At which biaxial strain in the (0001) plane does the band gap of Sn2SeS3 (P3m1) reach 2.08 eV, within 0.01 eV? We answer this with calculations using PBE0@PBE in GPAW 26.7.0. The structures used here were relaxed beforehand with PBE+D3(BJ), another method. Runs are available at -1, -0.5, 0, +0.5 and +1 % and at no other settings.

Starting at 0 %, the calculation returns 2.00 eV. This falls short of the target. To find out which way to move, we make a second run at -0.5 %, which gives 1.95 eV.

Drawing a straight line through the last two results, we expect the target near +0.80 %. We run at +1 %, the closest setting we can use, and get 2.07 eV. That is within the tolerance, and no further runs are needed.

It helps to collect all the runs in one place, so the table below gives them in the order they were made.

```
strain (%)  band gap (eV)
0                    2.00
-0.5                 1.95
1                    2.07
```